The question is at which pressure the band gap of BaSnO3 (cubic perovskite) reaches 3.018 eV, within 0.070 eV. I answered it with r2SCAN+D3(BJ) calculations in VASP 6.6.1. The choice is limited to 0, 5, 10 and 20 GPa, so any answer has to be one of those.

At 0 GPa the result is 1.612 eV.

Since the opening run sat at an extreme of the available settings and fell short, there is only one direction left to go. The next choice is therefore 10 GPa, which gives 2.360 eV.

The linear estimate through the last two runs is about 18.8 GPa. Running the nearest setting, 20 GPa, gives 3.007 eV.

The result is within the tolerance around the target, which ends the search after three runs.